For ZrMoO5 (Pm), the biaxial strain in the (010) plane is sought that gives a minimum direct gap of 1.08 eV, with a tolerance of 0.02 eV. All runs use revPBE in SIESTA 5.4.2. Calculations can be carried out at the following settings only: -1, -0.5, 0, +0.5 and +1 %.

At 0 % the first result is 1.29 eV. Above target, direction unknown. Second run at -0.5 %: 1.18 eV.

A straight line through the last two runs reaches the target at about -0.95 %. The nearest available setting is -1 %, which gives 1.07 eV. That lies within the tolerance, and no further runs are needed.